## Screening of crystals of space group P-3m1 for a target minimum direct gap

Among 8 crystals of space group P-3m1, a crystal with a minimum direct gap of 0.98 eV within 0.04 eV is sought. The minimum direct gap is calculated for one candidate at a time, with SCAN in GPAW 26.7.0. The geometries used here were obtained from an earlier relaxation with PBE. For every candidate, the mean atomic mass is available in advance, as listed here.

| candidate | mean atomic mass (u) |
|---|---|
| Sc2GaN3 | 33.61 |
| Cs2TlPb3I9 | 148.93 |
| Mg2HgSe3 | 81.02 |
| SrMg2Sb2 | 75.95 |
| Rb2GeF6 | 39.73 |
| SrMg2As2 | 57.21 |
| Sc2InN3 | 41.13 |
| Sc2AlN3 | 26.49 |

The choice is guided by earlier results for crystals of space group P-3m1, in which a higher mean atomic mass mostly came with a smaller minimum direct gap.

Calculation of the first candidate, Sc2AlN3, yields 2.36 eV.

As the last value lies above the target, SrMg2As2, with a higher mean atomic mass of 57.21 u, follows. It yields 2.09 eV.

With the result too high, Mg2HgSe3 is calculated next, as its mean atomic mass of 81.02 u is higher. The value obtained is 0.95 eV.

The crystal sought is thereby found, and no further candidates are examined.